At what pressure does the band gap of RuO4 (C2/c) come to 2.356 eV, within 0.020 eV? To answer this, we ran calculations with r2SCAN+D3(BJ) in VASP 6.6.1 at a sequence of settings. The set of settings we were able to run comprises 0, 2, 4, 6 and 8 GPa and nothing else.

Our starting point was 0 GPa, where the calculation gave 2.581 eV. Since the first result was too high and had come from a setting at the edge of the range, every remaining candidate lay on a single side of it. The search moved to 4 GPa, and this run gave 2.346 eV.

Since this is within the tolerance, the search was complete. The runs suggest, by interpolation, that the precise value of 2.356 eV would be obtained at around 3.83 GPa.